Goal: one of 14 crystals that contain tin with a mean nearest-neighbour distance of 2.544 Å, within 0.040 Å. Candidates are calculated singly with PET-OMAD-S in UPET.

Below, each candidate is listed with its mean atomic mass, which I already have.

```
candidate      structure  mean atomic mass (u)
Mg4Si3SnN8           R3m                    26
GeSnSb4Se8            Cm                    94
Si8GeSn3              C2                    54
RuSn2             rutile                   113
SiSn               P-3m1                    73
Pt3SnS4             Pmmm                   104
ZnSnPb3S5           I4mm                    97
Mg4SiGe2SnN8          P1                    31
MgSnPbSe3           P3m1                    98
Sn4Pb4Te3SeS4     I4/mmm                   118
CuAgAu4Sn6            R3                   139
SnPb5Se2S4          C2/m                   120
WSn3O8              Pmmm                    56
Cs2GeSnI6           P4/m                   122
```

Earlier results for crystals that contain tin show that those with a higher mean atomic mass mostly have a larger mean nearest-neighbour distance. I use this to choose the next candidate.

For Mg4SiGe2SnN8, the first candidate, the mean nearest-neighbour distance comes out as 1.892 Å. Since this falls short, the next candidate should have a higher mean atomic mass. I choose GeSnSb4Se8, at 94 u, and get 2.651 Å. The result is above the target. Next is SiSn, with a lower mean atomic mass of 73 u, which gives 2.538 Å. With this crystal the search is complete after three runs.